## Adjusting strain along [100] under uniaxial stress to reach a target volume per atom in Al3InAs2P2 (Pmm2)

This entry records a search for the strain along [100] under uniaxial stress at which Al3InAs2P2 (Pmm2) has a volume per atom of 23.22 Å³, to within 0.02 Å³. All runs use MACE-MPA-0 in MACE. Calculations could be carried out only at the following settings: -1.6, -0.8, 0, +0.8 and +1.6 %.

The first run, at 0 %, gave 23.30 Å³. Since the value so far is too high and stretching a crystal usually gives it more volume, the search continued with -0.8 %. This run gave 23.23 Å³. The result agrees with the target of 23.22 Å³ within the tolerance, so no further runs are needed. The search took two runs.